This search concerned the biaxial strain in the (010) plane needed for Al2InAs2P (Imm2) to reach a volume per atom of 24.8 Å³, within 0.1 Å³. The volume per atom was calculated with PBE, using VASP 6.6.1. Runs could be performed only at -2.4, -1.2, 0, +1.2 and +2.4 %.

The first run, at -2.4 %, gave 23.6 Å³. The value so far was too low. Since stretching a crystal usually gives it more volume, the next run used -1.2 %, which gave 24.0 Å³.

A straight line through the last two runs reached the target at about +1.2 %. The nearest available setting was +1.2 %, which gave 24.8 Å³. This was within the tolerance, and the search ended there.

The table below collects every run from this section, in the order in which they were performed.

| strain (%) | volume per atom (Å³) |
|---|---|
| -2.4 | 23.6 |
| -1.2 | 24.0 |
| 1.2 | 24.8 |